## Setting biaxial strain in the (0001) plane to reach a chosen density in AlGaCu2O4 (P-3m1)

The aim is to find the biaxial strain in the (0001) plane at which AlGaCu2O4 (P-3m1) attains a density of 5.718 g/cm³ (tolerance 0.010 g/cm³). Calculations with r2SCAN in VASP are used to answer this. Results can be obtained at -0.8, 0, +0.8 and +1.6 %. Intermediate or additional settings are not available.

A first calculation is made at -0.8 %, with the result 5.800 g/cm³.

At this stage the result is too high. It is known that stretching a crystal usually lowers its density. The search therefore moves to 0 %, where the value is 5.724 g/cm³. The value is sufficiently close to the target of 5.718 g/cm³, and the search is complete after two runs.